# Finding the pressure that gives Li2La2Ti3O10 (I4/mmm) the lattice parameter a we want

We now use Quantum ESPRESSO and PBEsol to find out at what pressure the lattice parameter a of Li2La2Ti3O10 (I4/mmm) comes to 3.8241 Å, allowing a tolerance of 0.0020 Å. Each calculation has to use one of the settings listed here: 0, 4, 8, 12 and 16 GPa.

Our first calculation is at 0 GPa. The result is 3.8366 Å. With the value currently too high, we can use the fact that pressure usually shortens the lattice parameters. This points us to 8 GPa, which gives 3.8156 Å. The last two runs define a straight line, which crosses the target near 4.8 GPa. The closest setting on offer is 4 GPa. It gives 3.8233 Å. The result is close enough to the target value of 3.8241 Å, so no further runs are needed.